Screening crystals that contain caesium for a chosen minimum direct gap

Which of 8 crystals that contain caesium has a minimum direct gap of 4.137 eV, within 0.100 eV? I calculated the minimum direct gap with PBE in Quantum ESPRESSO 7.5, one candidate at a time. Earlier calculations give the volume per atom of all candidates, as listed below.

| candidate | structure | volume per atom (Å³) |
|---|---|---|
| CsLiZnF4 | P4/mmm | 17.158 |
| CsPbBr3 | I4/mcm | 42.076 |
| CsBa2AsCl2 | P-6m2 | 39.365 |
| CsPbBr3 | Amm2 | 42.023 |
| Cs2PdC2 | P-3m1 | 30.288 |
| CsLiNb2O6 | R3 | 17.668 |
| CsInPb2F6 | R3 | 22.668 |
| Cs2HfI3Cl3 | R3m | 43.072 |

I relied on a trend seen in earlier results for crystals that contain caesium: where the volume per atom is larger, the minimum direct gap mostly falls. The first candidate is CsLiZnF4, and its minimum direct gap comes out as 4.958 eV. That is too high, so I turned next to a crystal with a larger volume per atom: CsInPb2F6, whose volume per atom is 22.668 Å³. It gives 3.626 eV. A straight line through the last two results puts the target at a volume per atom of about 20.554 Å³. Of the remaining candidates, CsLiNb2O6 comes closest (17.668 Å³), and it gives 3.992 eV. I made three runs in total and did not find the crystal I was looking for. By the rule behind the search and the values obtained, its volume per atom should lie between 17.158 Å³ and 17.668 Å³. None of the candidates left untried falls in that window. The nearest value came from CsLiNb2O6, with 3.992 eV.